**The pressure at which Al2GaInO6 (R3) reaches the wanted density**

In this part we want to find the pressure at which the density of Al2GaInO6 (R3) reaches 5.78 g/cm³, within 0.01 g/cm³. To answer this we ran calculations with PBEsol in VASP 6.6.1. The runs were limited to 0, 2.5, 5 and 7.5 GPa, so no other settings were available to us.

At 0 GPa, the result is 5.66 g/cm³. Since pressure raises the density and our value was too low, it made sense to try 2.5 GPa next. That run gave 5.72 g/cm³. A straight line through the last two runs reaches the target at about 5.0 GPa. The nearest setting we can use is 5 GPa, and it gives 5.79 g/cm³. That is within the tolerance, so the search stops here.